The goal is to find the biaxial strain in the (11-20) plane that brings the density of VMoC (P3m1) to 7.37 g/cm³, with a tolerance of 0.01 g/cm³. Each run is a PBE calculation in Quantum ESPRESSO. The settings you can choose from are -1, -0.5, 0, +0.5 and +1 %, and nothing in between can be run.

The calculation at 0 % comes out at 7.49 g/cm³. So far the value is too high. Since stretching a crystal usually lowers its density, the next run uses +0.5 %, which gives 7.43 g/cm³.

A linear estimate based on the last two runs points to about +1.00 %. We take the nearest available setting, +1 %, which gives 7.37 g/cm³. This is within the tolerance, so the search ends here.